For CuBC4N4 (P-43m), which biaxial strain in the (111) plane gives an in-plane stress of -0.86 GPa within 0.10 GPa? Calculations with r2SCAN+D3(BJ) in the unnamed plane-wave code decide. Runs can be made only at -2.4, -1.2, +1.2 and +2.4 %.

Starting at -1.2 %: -0.51 GPa.

The value so far is too high. Since more stretching needs more tensile stress, the next setting is -2.4 %, on the side this indicates. It gives -0.93 GPa. This is close enough to the target, and the search ends here after two runs.